## Finding the pressure that gives ZrTa3Nb4N8 (P3m1) the wanted mean nearest-neighbour distance

This section looks for the pressure that brings the mean nearest-neighbour distance of ZrTa3Nb4N8 (P3m1) to 2.194 Å within 0.001 Å. Each run is a MACE-MPA-0 calculation in MACE 0.3.16. You can pick from 0, 3, 6, 9 and 12 GPa, and no other settings are possible for the runs.

At 6 GPa, our first calculation gives 2.200 Å. We know that pressure usually brings the atoms closer together. With the current value too high, that points towards 9 GPa, and the run there gives 2.194 Å. This value is close enough to the target, and we stop after two runs.